The band gap of crystals that contain tin and the search for a target value

In this section I try to find which of 13 crystals that contain tin has a band gap of 2.2 eV to within 0.1 eV, calculating the band gap of one candidate after another with PBE in SIESTA. All calculations were done on structures that had previously been relaxed with PBEsol.

For each candidate, the mean atomic mass is already known, as shown in the table below.

```
candidate	structure	mean atomic mass (u)
KLaSn2O6	I-42m	51.1
NiCu2Ag3Sn2	Pm	93.4
ZnAl4SnO8	C2/m	30.0
Mg2SiSnN4	Pc	31.4
AuSn2Sb2	Aea2	135.6
InAg2Sn	P2/m	112.3
Ca2ZrSnO6	Amm2	38.6
GeSnO4	C2/m	42.6
Ta2SiSnC4	P3m1	69.6
Ca2Hf4ZnSnO12	Immm	58.5
SrCaSn2O6	Fm-3m	46.1
ZrTi2SnO8	Pmm2	36.1
GeSn	zinc blende	95.7
```

For crystals that contain tin, earlier results indicate that a higher mean atomic mass usually goes together with a smaller band gap. This helped in deciding which candidate to try.

I started with Mg2SiSnN4, and its band gap comes out as 2.4 eV.

As this is too high, a crystal with a higher mean atomic mass was needed, so ZrTi2SnO8 (mean atomic mass of 36.1 u) came next and gave 2.4 eV.

The value is above the target, so the search moves to a candidate with a higher mean atomic mass. This is GeSnO4, whose mean atomic mass is 42.6 u, and it gives 2.2 eV.

Since this result lies within the tolerance, this crystal is the one being looked for, and the search was complete after three runs.